The hunt through crystals of space group C2/m for a given formation energy

One by one, 9 crystals of space group C2/m can be calculated with PBEsol in VASP. The question is which of them has a formation energy of −1.00 eV/atom, within 0.10 eV/atom. The following table lists the mean nearest-neighbour distance of the candidates, known from earlier calculations.

| candidate | mean nearest-neighbour distance (Å) |
|---|---|
| Au3BiTe4 | 2.798 |
| Ge3Bi2Te3Se3 | 2.826 |
| LiCrS2 | 2.418 |
| Zr2Hf5C7 | 2.303 |
| Y2Si2O7 | 1.746 |
| NbVGa6 | 2.619 |
| Al4GeO8 | 1.801 |
| Y5InN6 | 2.387 |
| Mn3Ni8Pt | 2.482 |

A pattern from earlier results for crystals of space group C2/m helps here: those whose mean nearest-neighbour distance is larger mostly have a formation energy that is higher.

The search starts with Y5InN6, whose formation energy turns out to be −1.54 eV/atom.

The result lies below the target. We move to a crystal with a larger mean nearest-neighbour distance, NbVGa6 (2.619 Å), and get −0.29 eV/atom.

A straight line through the last two results puts the target at a mean nearest-neighbour distance of about 2.487 Å. Of the crystals left, Mn3Ni8Pt comes nearest, at 2.482 Å, and gives −0.12 eV/atom.

The result for Mn3Ni8Pt moved away from the target, against the rule of thumb, so mean nearest-neighbour distance is not all that counts. The search continues. Since the result is too high, the search turns to LiCrS2, whose mean nearest-neighbour distance is smaller at 2.418 Å. Its result is −1.03 eV/atom.

This crystal meets the target, and the search stops here.